For Ti2Ag (I4/mmm), which biaxial strain in the (001) plane gives a density of states near the Fermi level of 0.57 states/eV per atom, to within 0.01 states/eV per atom? Calculations with PBE, run in GPAW, will tell us. Structural relaxation was done beforehand, with PBEsol. The runs are restricted to -1, 0, +1 and +2 %, and no other settings can be used.

The first calculation is made at 0 % and gives 0.70 states/eV per atom.
Since the value is too high and one run cannot indicate the direction, we try +2 % next. This gives 0.57 states/eV per atom.
As this falls within the tolerance, we stop the search, having made two runs in total.